We want the strain along [100] under uniaxial stress at which FeSi2 (P4/mmm) has a transverse strain of 0.280 %. A deviation of up to 0.030 % is acceptable. The calculations use PET-OMat-S in UPET. Only the settings -1.5, -0.75, +0.75 and +1.5 % are available for the calculations.

At +1.5 %, the calculation gives -0.268 %. Physics helps here: a crystal that is stretched in one direction usually shrinks across it. The current value is too low. So we move to -0.75 %. Its result is 0.136 %. A straight line through the last two runs reaches the target at about -1.55 %. The nearest available setting is -1.5 %. It gives 0.273 %. That is close enough to 0.280 %. No further run is needed.